A search over the share of Se replaced by S for a desired lattice parameter a in Ga2CuPSe2 (I-4m2)

Calculations with r2SCAN in the unnamed plane-wave code are used to find the share of Se replaced by S at which the lattice parameter a of Ga2CuPSe2 (I-4m2) matches 3.84 Å, with a tolerance of 0.01 Å. Runs were possible at 0, 25, 50, 75 and 100 % only, and the discussion below is confined to these settings.

As a starting point, the calculation at 100 % gives 3.78 Å.

An extreme setting was chosen for the first run, and the result falls short of the target. Consequently the search is confined to one side of the range. The next run, at 50 %, returns 3.84 Å. The deviation from the target is within the tolerance. The search is accordingly complete after two runs.